Candidates among films that contain potassium for a set ionisation energy

Among 13 films that contain potassium, we look for one with an ionisation energy of 4.9 eV ± 0.1 eV. Candidates are calculated one by one with PBEsol in the unnamed plane-wave code. Earlier calculations give the mean nearest-neighbour distance of each candidate:

```
candidate	crystal structure	film	mean nearest-neighbour distance (Å)
K4PdPt(11-20)	R-3m	5.4 Å	3.116
KCSN(010)	Pbcm	13.1 Å	1.713
KNaSe(110)	half-Heusler	5.2 Å	2.950
KBrO3(11-20)	R3m	5.9 Å	1.878
KLaTi2O6(100)	I-42m	5.5 Å	1.967
K2SBr2O5(11-20)	–	12 Å, S at the surface	1.946
KAg2AsO4(100)	I-42m	8.8 Å	1.965
KAgSb2S4(100)	C2	6.8 Å	2.516
KF(110)	rock salt	15.0 Å	2.592
KNa2AsO4(100)	I-42m	14.3 Å	1.968
K4HfCS6(010)	Imm2	11.3 Å	2.367
K2ZnCdBi2(11-20)	P-6m2	4.8 Å	2.876
KYF4(11-20)	R-3m	10.1 Å	2.252
```

In earlier results on films that contain potassium, the ionisation energy was mostly lower for those with a larger mean nearest-neighbour distance. This trend guides the choice.

KLaTi2O6(100) is calculated first and gives 5.1 eV. This is too high, so the next candidate has a larger mean nearest-neighbour distance: KNa2AsO4(100), at 1.968 Å. It gives 6.2 eV. The rule of thumb fails for KNa2AsO4(100), whose result is further from the target. Since the mean nearest-neighbour distance does not tell the whole story, the search continues. To bring the value down, the next choice has a larger mean nearest-neighbour distance: KAgSb2S4(100), with 2.516 Å, giving 4.8 eV. This crystal is the one that was looked for, so the search ends after three runs.